Selecting one of the crystals of space group Amm2 by its transverse speed of sound

Among 11 crystals of space group Amm2, we look for one with a transverse speed of sound of 3.11 km/s within 0.10 km/s. The transverse speed of sound is calculated for one candidate at a time with PBEsol in VASP.

Earlier calculations provide the volume per atom for every candidate. The following table collects these values.

<table>
<tr><th>candidate</th><th>volume per atom (Å³)</th></tr>
<tr><td>Cd4TeSeS2</td><td>27.849</td></tr>
<tr><td>HfSi3C4</td><td>11.668</td></tr>
<tr><td>KNaTa2O6</td><td>12.509</td></tr>
<tr><td>Sr2HfTiO6</td><td>12.941</td></tr>
<tr><td>AlAgTe2</td><td>30.341</td></tr>
<tr><td>TiSi3C4</td><td>10.978</td></tr>
<tr><td>Y3BiSe2O4</td><td>17.370</td></tr>
<tr><td>Mg2ZnCdO4</td><td>13.480</td></tr>
<tr><td>ZrSi3C4</td><td>11.762</td></tr>
<tr><td>BaSn2PbO6</td><td>13.967</td></tr>
<tr><td>AlIn3O4</td><td>16.726</td></tr>
</table>

Among crystals of space group Amm2, a larger volume per atom mostly goes with a lower transverse speed of sound. This is known from earlier results. We use it to choose the next candidate.

1. For ZrSi3C4, the first candidate, the transverse speed of sound is 4.60 km/s.
2. Since the value is too high, Y3BiSe2O4 is taken next for its larger volume per atom of 17.370 Å³. The result is 2.28 km/s.
3. A linear estimate from the last two results places the target near a volume per atom of 15.364 Å³. The closest remaining candidate is AlIn3O4, at 16.726 Å³, which gives 2.17 km/s.
4. Against expectation, the result for AlIn3O4 is further from the target. The volume per atom gives only a rough guide. Since the value is too low, Sr2HfTiO6 is taken next for its smaller volume per atom of 12.941 Å³. The result is 3.64 km/s.
5. Drawing a straight line through the last two results gives a volume per atom near 14.306 Å³. BaSn2PbO6, with a volume per atom of 13.967 Å³, is the nearest candidate left and yields 3.06 km/s.

This value is within the tolerance. The search ends with this crystal, after five runs.